**Selecting a crystal by band gap among crystals that contain indium**

Here, 14 crystals that contain indium are candidates, and the task is to find one whose band gap is 0.89 eV, within 0.09 eV. Band gap is calculated for each in turn with AK13 in VASP. The crystal structures had been relaxed with r2SCAN before these calculations. The mean atomic mass of each candidate is already known and is listed below.

\begin{tabular}{lrr}
\hline
candidate & structure & mean atomic mass (u) \\
\hline
AlGaIn2P4 & R3m & 56 \\
InTe & Immm & 121 \\
In2BiAs & I-42d & 128 \\
AlGa3InN5 & R3m & 42 \\
AlGaIn2As4 & R3m & 78 \\
ScAl2InN4 & P2/m & 34 \\
InS & Pnnm & 73 \\
AlGaIn2N4 & R3m & 48 \\
GaInN2 & Cm & 53 \\
AlGaIn2Sb4 & R3m & 102 \\
CuInS2 & P1 & 61 \\
InSb & zinc blende & 118 \\
InN & wurtzite & 64 \\
AlGa3InAs5 & R3m & 73 \\
\hline
\end{tabular}

In earlier results for crystals that contain indium, crystals with a higher mean atomic mass mostly show a smaller band gap, and the candidates are chosen accordingly.

Starting with InS, the band gap comes out as 2.22 eV. Too high. Next comes InTe, whose mean atomic mass is higher at 121 u, and it gives 0.00 eV. The last two results, joined by a straight line, suggest a mean atomic mass near 102 u. Next is AlGaIn2Sb4 (102 u), the closest remaining, with 0.35 eV. AlGaIn2As4 follows, as its mean atomic mass of 78 u is lower and the last result was too low. The result is 0.86 eV. This matches the target of 0.89 eV within the tolerance, and after four runs the crystal sought has been found.